The task is to find, among 8 films with (0001) faces, one whose ionisation energy is 7.2 eV to within 0.1 eV. Each candidate is calculated in turn with PW91 in GPAW. Before these calculations, the structures were relaxed with a different method, PBE. We start from known values. The band gap of each candidate has been calculated before, and the table shows the results.

| candidate | crystal structure | film | band gap (eV) |
|---|---|---|---|
| SiO2(0001) | P3_121 | 7.4 Å | 3.7 |
| Si15As2N18(0001) | – | 7 Å, As at the surface | 1.1 |
| Si15Sb2N18(0001) | – | 7 Å, Sb at the surface | 1.5 |
| Y2O3(0001) | R-3c | 10.1 Å | 2.2 |
| Al2O3(0001) | R-3c | 4.4 Å | 3.4 |
| Ga2O3(0001) | R-3c | 6.8 Å | 2.9 |
| Si15P2N18(0001) | – | 7 Å, P at the surface | 1.5 |
| Si3N4(0001) | P6_3/m | 5.9 Å | 2.3 |

We can be guided by a trend seen before in films with (0001) faces: those with a larger band gap mostly have a higher ionisation energy.

Our first choice is Si15As2N18(0001), which gives 5.4 eV. This is too low, so we turn to a crystal with a larger band gap: Si3N4(0001), with 2.3 eV. It gives 6.2 eV. We are below the target, so we move to Ga2O3(0001), with a larger band gap of 2.9 eV. Its result is 7.2 eV. The result fits the target of 7.2 eV, so this is the crystal we wanted. In all, the search took three runs.